Adjusting strain along [110] under uniaxial stress to reach a set volume per atom for MgO (rock salt)

r2SCAN calculations in VASP are used to find at which strain along [110] under uniaxial stress the volume per atom of MgO (rock salt) equals 9.092 Å³, within 0.007 Å³. Calculations can be carried out only at the following settings: -2.25, -1.5, -0.75 and 0 %.

The first run, at 0 %, gives 9.227 Å³. Physically, stretching a crystal usually gives it more volume. The value so far being too high, the next run uses -1.5 % and produces 9.136 Å³.

The last two runs, joined by a straight line, put the target near -2.23 %. -2.25 % is the closest available setting and gives 9.091 Å³. This is within the tolerance of the target, and the search ends.

In order of execution, the runs discussed so far are summarized below.

```
strain (%)  volume per atom (Å³)
0                          9.227
-1.5                       9.136
-2.25                      9.091
```